### Minimum direct gap of MgZn2SeS2 (P3m1) as a function of pressure

We look for the pressure at which MgZn2SeS2 (P3m1) has a minimum direct gap of 2.87 eV, within 0.01 eV. The runs use LAK in VASP 6.6.1. The geometries come from an earlier relaxation with PBE. Admissible settings: 0, 1, 2, 3 and 4 GPa. No intermediate values can be computed.

The search begins at 0 GPa, where the value is 2.65 eV.

The first run used a setting at one end of the range, and its value was too low. Only settings on one side remain, so the next run uses 2 GPa. It gives 2.80 eV.

From the last two runs, a straight line puts the target near 2.9 GPa. Taking the closest setting, 3 GPa, gives 2.87 eV.

This meets the target 2.87 eV within the tolerance. The search ends, having taken three runs.